### Finding a wanted density among crystals that contain manganese

The task is to find, among 9 crystals that contain manganese, one with a density of 4.169 g/cm³, to within 0.400 g/cm³. Each candidate needs its own PBEsol calculation in VASP. For each candidate you already know the mean atomic mass, as listed here.

| candidate | mean atomic mass (u) |
|---|---|
| Mn2AlCu (Pmmm) | 50 |
| MnNi3 (P4/mmm) | 58 |
| MnAl2FePt4 (R-3m) | 118 |
| MnIr3 (P6_3/mmc) | 158 |
| MnAl4 (Im-3m) | 33 |
| Mn3Co4Ni (Amm2) | 57 |
| CaHfMn4Si4 (C2/m) | 55 |
| MnIn2FeO6 (P-6m2) | 44 |
| SrMn2O3 (Cmmm) | 41 |

Earlier results for crystals that contain manganese show that a higher mean atomic mass mostly goes with a higher density. We use this to choose the next candidate.

You start with MnAl2FePt4, which gives 13.829 g/cm³. Too high, so you choose MnIn2FeO6, whose mean atomic mass is lower at 44 u. The calculation gives 6.201 g/cm³. Since the value exceeds the target, MnAl4 comes next, with a lower mean atomic mass of 33 u. It gives 3.120 g/cm³. Joining the last two results by a straight line, you expect the target at a mean atomic mass of about 37 u. You pick SrMn2O3, at 41 u, and get 5.207 g/cm³. The search ends here without a match. The results so far and the rule that guides the search place the mean atomic mass of the wanted crystal between 33 u and 41 u, but none of the untried candidates lies in that range. The closest result is that of SrMn2O3, at 5.207 g/cm³.